Among 10 crystals of space group Cm, we look for a minimum direct gap of 1.4 eV, with a tolerance of 0.2 eV. The minimum direct gap is calculated with MS2 in GPAW 26.7.0, one crystal after another. Before these calculations, all structures had been relaxed with PBEsol.

Below, each candidate is shown with its mean atomic mass, which is known beforehand.

| candidate | mean atomic mass (u) |
|---|---|
| Al4SbAs3 | 56.8 |
| Y2SiGeO7 | 35.5 |
| Sc2HfSiO7 | 37.1 |
| InAlN2 | 42.5 |
| GaIn3As2P2 | 78.2 |
| Cd10TeSe8S | 95.8 |
| Sc2SiGeO7 | 27.5 |
| Zn4Te3S | 84.5 |
| Al5Ga3N8 | 28.5 |
| Ge3SnTe4 | 105.9 |

Earlier results for crystals of space group Cm show that those with a higher mean atomic mass mostly have a smaller minimum direct gap. This guides the choice of candidates. Our first choice is Al5Ga3N8, with a result of 3.5 eV. Since the value is too high, we move to Al4SbAs3, which has a higher mean atomic mass (56.8 u). The result is 1.5 eV. That meets the target: Al4SbAs3, with 1.5 eV, found after two runs.